At what strain along [111] under uniaxial stress would the volume per atom of BaF2 (fluorite) reach 20.151 Å³, within 0.009 Å³? Calculations with PBE+D3 in CP2K were used to find out. Only a fixed set of settings was available for the simulations: -0.8, 0, +0.8 and +1.6 %.

A first calculation at 0 % yielded 20.216 Å³.

The value so far was too high. Since stretching a crystal usually gives it more volume, the next run used -0.8 %, which gave 20.155 Å³.

This result fell within the tolerance, so no further runs were needed. In all, the search took two runs.